Calculations with Quantum ESPRESSO 7.5 at the PBEsol level are used to find the biaxial strain in the (0001) plane at which YAlInN3 (P3m1) has a band gap of 1.45 eV ± 0.02 eV. The data set contains runs at -3, -2, -1 and 0 % and at no other settings.

Starting value: 1.53 eV at 0 %. After the first run, at a boundary setting, the value exceeded the target. The search continues on the one remaining side with -1 %, which yields 1.44 eV. The result matches 1.45 eV within the tolerance. The search ends after two runs.